# Cr3B4 (Immm): setting volume per atom by biaxial strain in the (001) plane

Search over biaxial strain in the (001) plane for Cr3B4 (Immm). Target volume per atom: 8.042 Å³ ± 0.020 Å³. Method PBE, program VASP. Only -1, 0, +1 and +2 % are open for calculation.

Run 1: -1 %, result 7.857 Å³. Current result: too low. Because stretching a crystal usually gives it more volume, 0 % is the setting to try next. The run gives 7.973 Å³. Drawing a line through the last two results gives about +0.6 %. At +1 % the result is 8.090 Å³. Result of the search: no setting fits. The neighbours 0 % and +1 % bracket 8.042 Å³, but both lie outside the tolerance. Closest is +1 % with 8.090 Å³. A straight line through both results crosses 8.042 Å³ at roughly +0.6 %.

Runs so far, in the order they were carried out:

| strain (%) | volume per atom (Å³) |
|---|---|
| -1 | 7.857 |
| 0 | 7.973 |
| 1 | 8.090 |